For ScAs (rock salt), the share of Sc replaced by La is sought at which the density comes to 5.319 g/cm³, within 0.060 g/cm³. Each run is a calculation with PBEsol in Quantum ESPRESSO 7.5. The set of settings at which calculations were possible is limited to 0, 25, 50, 75 and 100 %.

At 0 %, the initial run yields 5.021 g/cm³. A value that is too low at an extreme setting leaves only one direction open. Accordingly, 50 % was examined next, and it gave 5.624 g/cm³.

On a linear estimate from the last two points, the target should be reached at roughly 25 %. At 25 %, the nearest setting available, the calculation gives 5.333 g/cm³. Since this agrees with the target of 5.319 g/cm³ to within the tolerance, the search concludes after three runs.